We look for a band gap of 3.4 eV, within 0.2 eV, among 14 crystals that contain aluminium. Each candidate is calculated in turn with PBE+D3(BJ)-ATM in the unnamed plane-wave code.

For each candidate, the mean nearest-neighbour distance is already available from earlier work. The table lists them.

```
candidate           mean nearest-neighbour distance (Å)
AlGaIn2O6 (P-6m2)                                 1.974
AlAu2 (I4/mmm)                                    2.728
GaAlSb2 (P-4m2)                                   2.661
AlAs (wurtzite)                                   2.453
AlGaIn2AsP3 (Cm)                                  2.434
AlN (P6_3/mmc)                                    1.903
AlSb (zinc blende)                                2.665
AlGaIn2Se6 (P-6m2)                                2.574
Al2GaInN4 (P-6m2)                                 1.998
AlN (zinc blende)                                 1.895
AlN (wurtzite)                                    1.891
Al2In2AsP3 (Cmm2)                                 2.433
AlPO4 (I-4)                                       1.576
AlGaIn2S6 (P-6m2)                                 2.436
```

To choose among the candidates, we use what earlier results show for crystals that contain aluminium: a larger mean nearest-neighbour distance mostly comes with a smaller band gap.

1. The first candidate is Al2GaInN4, with a band gap of 1.4 eV.
2. Since the value lies below the target, we take AlPO4, whose mean nearest-neighbour distance is smaller at 1.576 Å. Its result is 5.8 eV.
3. Through the last two results a straight line suggests a mean nearest-neighbour distance near 1.806 Å. AlN (wurtzite), at 1.891 Å, is the nearest of the remaining candidates and gives 4.2 eV.
4. From the last two results, a straight line meets the target at a mean nearest-neighbour distance of roughly 2.049 Å. Among those left, AlGaIn2O6 is nearest with 1.974 Å, and its result is 1.8 eV.
5. The linear estimate from the last two results is a mean nearest-neighbour distance of about 1.919 Å. The closest remaining candidate is AlN (P6_3/mmc) (1.903 Å). It gives 3.4 eV.

So this crystal meets the target 3.4 eV, and no further candidates need to be checked.